Which of 12 sheets that contain tin has an effective electron mass of 0.983 mₑ, within 0.030 mₑ? The effective electron mass is calculated with rev-vdW-DF2 in VASP 6.6.1, one candidate at a time. From earlier calculations we already know the minimum direct gap of every candidate. These values are collected in the following table.

| candidate | form | minimum direct gap (eV) |
|---|---|---|
| SnBiSbTe4 | 2 layers | 0.4 |
| CdSnI3Br | single layer | 2.3 |
| Sn2SbS2I3 | 2 layers | 1.0 |
| HfSnO3 | 2 layers | 3.4 |
| GeSnBi4Te8 | 2 layers | 0.6 |
| GeSnS2 | 3 layers | 1.0 |
| PtSnSe4 | 3 layers | 0.6 |
| SnO2 | single layer | 3.2 |
| Sn2BiSb3Te8 | 2 layers | 0.4 |
| Ge5Sn3Se4S4 | 2 layers | 0.5 |
| GeSnS3 | single layer | 1.9 |
| SnPS3 | 2 layers | 1.7 |

We can be guided by a trend seen before in sheets that contain tin: those with a larger minimum direct gap mostly have a larger effective electron mass.

The first candidate is Sn2SbS2I3, and its effective electron mass comes out as 0.324 mₑ.

Since the value is too low, we look for a larger minimum direct gap. HfSnO3, at 3.4 eV, gives 0.990 mₑ.

We have found the crystal we were looking for, which ends the search.